Among 11 crystals of three elements, a crystal with an effective hole mass of 0.81 mₑ within 0.04 mₑ is sought. The effective hole mass is calculated for one candidate at a time, with PBE in SIESTA. Values of band gap from earlier calculations are available for all candidates. They are given below.

```
candidate,band gap (eV)
GeSnN2 (R3m),0.63
Ba3Zr2S7 (I4/mmm),0.41
ZnGeN2 (R-3m),0.58
Cs4ICl3 (Im-3m),4.67
Zn2SeS (Cm),1.72
CaClF (P6_3/mmc),5.64
ZnAl2S4 (spinel),2.49
BaGeO3 (P6_3mc),3.01
Al2GaSb3 (I-4m2),0.62
Lu2InN3 (I4/mmm),0.57
MgZnO2 (Pm),1.81
```

For crystals of three elements, earlier results indicate that the effective hole mass is mostly larger where the band gap is larger. Candidates are chosen accordingly.

Calculation of the first candidate, MgZnO2, yields 0.93 mₑ. With the result too high, GeSnN2 is calculated next, as its band gap of 0.63 eV is smaller. The value obtained is 1.04 mₑ. Contrary to the rule of thumb, the value for GeSnN2 lies further from the target. The band gap is therefore not the only factor, and the search goes on. As the last value lies above the target, Ba3Zr2S7, with a smaller band gap of 0.41 eV, follows. It yields 0.81 mₑ. This result is close enough to 0.81 mₑ, and the crystal is taken as the one sought. In total, three runs were made.